# Search over pressure for a target lattice parameter b in NbMo (Cmmm)

Sought here is the pressure at which NbMo (Cmmm) attains a lattice parameter b of 4.5219 Å, within 0.0050 Å, as calculated with PBEsol in SIESTA. At present, runs can be set up at 0, 4, 8 and 16 GPa only.

Starting at 0 GPa, the calculation yields 4.5519 Å. It is known that pressure usually shortens the lattice parameters. As the current value is too high, the next setting is 8 GPa, and it gives 4.4981 Å. A straight line through the last two runs reaches the target at about 4.5 GPa. The nearest available setting is 4 GPa, which gives 4.5249 Å. With 4.5249 Å at 4 GPa, the target of 4.5219 Å is met after three runs.